Using PBEsol in Quantum ESPRESSO, we search for the pressure that gives ZrTiPb2O6 (Pmm2) a density of 8.528 g/cm³, within 0.040 g/cm³. Calculations were possible only at 0, 5, 10 and 15 GPa.

Starting with 0 GPa, we get 7.938 g/cm³. The value so far is too low. Since pressure raises the density, the next setting should lie on the side that corrects this, so we try 10 GPa, which gives 8.527 g/cm³. Since the result now agrees with the target within the tolerance, no further runs are needed.